### A crystal with a set maximum zone-centre phonon frequency without LO shift, chosen from crystals that contain vanadium

One candidate at a time, PBEsol calculations in the unnamed plane-wave code give the maximum zone-centre phonon frequency without LO shift of 8 crystals that contain vanadium, with the aim of reaching 318.8 cm⁻¹ within 20.0 cm⁻¹.

Earlier calculations provide the volume per atom for every candidate, as listed in the table.

| candidate | volume per atom (Å³) |
|---|---|
| V4W3 (I4/mmm) | 14.08 |
| VH (rock salt) | 7.42 |
| Ta3VN2 (P3m1) | 12.53 |
| HfVS4 (P2_1/m) | 17.44 |
| VMoC2 (R3m) | 11.81 |
| V2Ni2N (P4/mmm) | 10.75 |
| V3As (Pm-3n) | 12.75 |
| HfV3C4 (Pm-3m) | 9.66 |

Since earlier results for crystals that contain vanadium show that those with a larger volume per atom mostly have a lower maximum zone-centre phonon frequency without LO shift, the volume per atom of each candidate offered a guide to where its maximum zone-centre phonon frequency without LO shift would lie. The first result is that of VH: 1044.5 cm⁻¹. This is above the target, and V4W3 is chosen next for its larger volume per atom of 14.08 Å³. It yields 312.6 cm⁻¹. With this, the search has found the crystal it was looking for after two runs.